From a set of 9 crystals of two elements, a crystal with an elastic constant C44 of 56.0 GPa, allowing a deviation of 6.0 GPa, is to be found. Each candidate is calculated individually in SIESTA 5.4.2 at the PBEsol+D3(BJ) level. The volume per atom of each candidate, known from earlier calculations, is listed below.

| candidate | structure | volume per atom (Å³) |
|---|---|---|
| MgO | rock salt | 9.272 |
| GaP | wurtzite | 19.974 |
| SiC | P6_3mc | 10.308 |
| CdTe | wurtzite | 33.226 |
| HgF2 | fluorite | 13.529 |
| InAs | Pa-3 | 25.154 |
| HgTe | wurtzite | 33.779 |
| In2O3 | R-3c | 12.820 |
| MgS | rock salt | 17.013 |

Candidates are selected using a trend found in earlier results for crystals of two elements: those with a larger volume per atom mostly have a lower elastic constant C44.

As the first candidate, GaP is calculated, and its elastic constant C44 comes out as 41.0 GPa. The last result falls short of the target. A candidate with a smaller volume per atom is therefore calculated: HgF2 (13.529 Å³), which yields 10.5 GPa. Contrary to expectation, HgF2 gives a value further from the target. This indicates that the volume per atom is not all that counts, and further candidates are considered. A smaller volume per atom is sought in the next candidate because the last result lies below the target. This leads to SiC, with 10.308 Å³, which gives 157.5 GPa. From the last two results, a linear estimate points to a volume per atom of roughly 12.532 Å³. Among those left, In2O3 is closest with 12.820 Å³. It returns 58.9 GPa. This crystal is therefore accepted as the one looked for, and the search is concluded.